**Finding the biaxial strain in the (0001) plane that gives MoSeS (P6_3mc) a chosen volume per atom**

The task is to find the biaxial strain in the (0001) plane at which MoSeS (P6_3mc) has a volume per atom of 19.68 Å³, to within 0.04 Å³. The calculations use rev-vdW-DF2 in VASP. Only the following settings are available for runs: -1, 0, +1 and +2 %.

The first run, at 0 %, gives 19.08 Å³. Our current result is too low. We know that stretching a crystal usually gives it more volume, and this tells us to move to +2 %. There the value is 19.68 Å³. Since this is within the tolerance, the search is finished after two runs.